On the biaxial strain in the (0001) plane required for a given band gap of Si7SnC8 (R3m)

The aim was a band gap of 1.289 eV for Si7SnC8 (R3m), to within 0.020 eV, by adjusting the biaxial strain in the (0001) plane. The calculations used r2SCAN in VASP 6.6.1. Calculations can only be run at the following settings: -1, 0, +1 and +2 %.

At 0 %, the calculation gives 1.007 eV.

Because the result is too low and the trend is not yet known, I ran a second calculation at +2 %. The result was 1.279 eV.

The result is within the tolerance, which ends the search after two runs.